**ZnTe (zinc blende): volume per atom as controlled by share of Zn replaced by Cd**

The aim is to find the share of Zn replaced by Cd at which ZnTe (zinc blende) has a volume per atom of 34.0 Å³ (tolerance 0.3 Å³). Calculations were run with PW91 in SIESTA 5.4.2. The available settings are limited to 0, 25, 50, 75 and 100 %.

The first run, at 100 %, gives 35.7 Å³.

The first run used a setting at one end of the available range, and its value was too high. Only settings on one side therefore remain, and the next is 50 %, which gives 32.2 Å³.

The last two runs, joined by a straight line, point to about 76 %. Taking the nearest available setting, 75 %, gives 33.9 Å³.

The value is accepted, being within the tolerance, and the search ends.